### Determination of the pressure at which SrLi2SnS4 (I-42m) attains a target birefringence

For SrLi2SnS4 (I-42m), the pressure giving a birefringence of -0.047, with a tolerance of 0.001, was searched for. The calculations were carried out at the PBEsol level using the unnamed code. Runs are available at 0, 1, 2 and 3 GPa only.

At 0 GPa, a value of -0.042 was obtained in the first run.
A value above the target was obtained in the first run, which used a setting at one end of the range. The search is therefore continued on the one remaining side, with 2 GPa. The result is -0.052.
According to a straight line through the last two runs, the target lies at about 1.0 GPa. The closest setting available, 1 GPa, gave -0.047.
This lies within the tolerance, and the search is ended.

The runs are summarized below in chronological order.

```
pressure (GPa)  birefringence, extraordinary less ordinary index
0                                                         -0.042
2                                                         -0.052
1                                                         -0.047
```